Finding the biaxial strain in its plane that gives Tl2O (single layer) a desired film height

The aim here is to find the biaxial strain in its plane at which Tl2O (single layer) has a film height of 3.081 Å to within 0.008 Å. We address this with PBE+SOC in SIESTA. Runs are available at -3, -1.5, 0, +1.5 and +3 % and at no other settings.

Our first calculation was done at 0 %. It yields 3.044 Å. This is too low. We needed a second point to see which direction helps and chose +1.5 %, which gives 3.005 Å. The linear estimate based on the last two runs is about -1.4 %. Running at -1.5 %, the nearest setting on offer, gives 3.085 Å. The result falls within the tolerance, so this setting is the one we keep.